Identifying a crystal among crystals with the zinc-blende structure with a required density

The aim is to find, among 11 crystals with the zinc-blende structure, a crystal whose density is 6.4 g/cm³ to within 0.2 g/cm³. Candidates are calculated one after another using revPBE in VASP. The candidates and their mean atomic mass, which is already known, are given below.

```
candidate  mean atomic mass (u)
InP                        72.9
AlHg                      113.8
MgS                        28.2
GaP                        50.3
AlP                        29.0
AlAs                       51.0
InAs                       94.9
BAs                        42.9
GaAs                       72.3
RhH                        52.0
GaSb                       95.7
```

In earlier results for crystals with the zinc-blende structure, the mean atomic mass and the density mostly rise together, so that a higher mean atomic mass tends to accompany a higher density. This informs the choice of candidate. Calculation begins with AlAs, which gives 3.5 g/cm³. The result is too low, so a crystal with a higher mean atomic mass is taken next: InAs, with a mean atomic mass of 94.9 u. It gives 5.2 g/cm³. Since the value falls short of the target, the next candidate has a higher mean atomic mass. This is AlHg (113.8 u), which yields 6.3 g/cm³. This is the crystal that was sought, and the search ends here.